Which of the crystals that contain nitrogen has the wanted longitudinal speed of sound

A longitudinal speed of sound of 5.3 km/s, within 0.3 km/s, is wanted from one of 13 crystals that contain nitrogen. Calculations with GFN1-xTB in tblite test the candidates one after another. The mean atomic mass is already known for each candidate.

| candidate | structure | mean atomic mass (u) |
|---|---|---|
| ZrTi5C2N2 | C2 | 38.3 |
| B6PN5 | Cm | 13.8 |
| B2PN | Pmn2_1 | 16.7 |
| TiN | rock salt | 30.9 |
| Ga6As5N | P3m1 | 67.2 |
| Ga3BiN4 | Pm | 59.3 |
| HfSi4GeN8 | F-43m | 34.0 |
| Si5PbN8 | I-4 | 32.8 |
| Al6GaAs6N | Cm | 49.7 |
| HfTi3CN3 | P4mm | 47.0 |
| TiGa3N4 | Pm-3m | 39.1 |
| HfSi4GeN8 | P1 | 34.0 |
| B4As3N | P-43m | 35.3 |

Earlier results for crystals that contain nitrogen link the two properties: a higher mean atomic mass usually means a lower longitudinal speed of sound. We use this to choose. First comes HfSi4GeN8 (P1), with a result of 7.0 km/s. Since the value is too high, the next candidate has a higher mean atomic mass. That is TiGa3N4, with 39.1 u. Its result is 5.8 km/s. This lies above the target. We move to a higher mean atomic mass and pick HfTi3CN3 (47.0 u). It gives 6.9 km/s. HfTi3CN3 breaks the rule, since its result moved away from the target. The mean atomic mass alone does not decide. We continue. We need to come down, so we choose Ga3BiN4, whose mean atomic mass is higher, at 59.3 u. This gives 4.4 km/s. Assuming a straight line through the last two results, the target lies at a mean atomic mass of about 54.9 u. We pick Al6GaAs6N, whose mean atomic mass of 49.7 u is closest, and get 5.1 km/s. The target was 5.3 km/s, and this crystal meets it. We stop after five runs.